We look for an effective hole mass of 0.368 mₑ, within 0.020 mₑ, among 13 crystals of two elements, calculating one candidate at a time with LDA in CP2K.

From earlier calculations we already know the band gap for each candidate:

| candidate | structure | band gap (eV) |
|---|---|---|
| MnSe | R-3m | 0.4 |
| ZnO | wurtzite | 0.7 |
| SiGe11 | P3m1 | 0.4 |
| Si9C | I-4 | 0.7 |
| MgTe2 | Pa-3 | 0.9 |
| Si7Ge5 | P3m1 | 0.4 |
| MgSe | rock salt | 1.5 |
| Si5Sn | Imm2 | 0.3 |
| SiGe5 | P2_1 | 0.7 |
| CaF2 | fluorite | 7.3 |
| MgSe | zinc blende | 2.3 |
| SiC | wurtzite | 2.2 |
| ZnO | zinc blende | 0.6 |

Earlier results for crystals of two elements show that those with a larger band gap mostly have a larger effective hole mass. We use this to guide the choice.

First comes SiC: 0.767 mₑ.

Too high. We pick a crystal with a smaller band gap, ZnO (zinc blende) (0.6 eV), and get 0.355 mₑ.

So this is the crystal we wanted, found after two runs.